Setting the biaxial strain in its plane to reach a wanted film height for ZnCdCl4 (single layer)

In this exercise we ask at which biaxial strain in its plane the film height of ZnCdCl4 (single layer) reaches 2.852 Å, within 0.007 Å. We answer it with PET-MAD-S 1.6 calculations in UPET. For this exercise, a calculation can be done at 0, +1, +2 and +3 %, but not in between or beyond these values.

We start at 0 %. The result is 2.983 Å.
We began at one end of the range and got a value above the target. The search can only continue in one direction now. Trying +1 % gives 2.937 Å.
A linear estimate from the last two runs puts the target at roughly +2.8 %. The nearest setting we can use is +3 %, which gives 2.848 Å.
That is close enough to the target of 2.852 Å, and we can stop.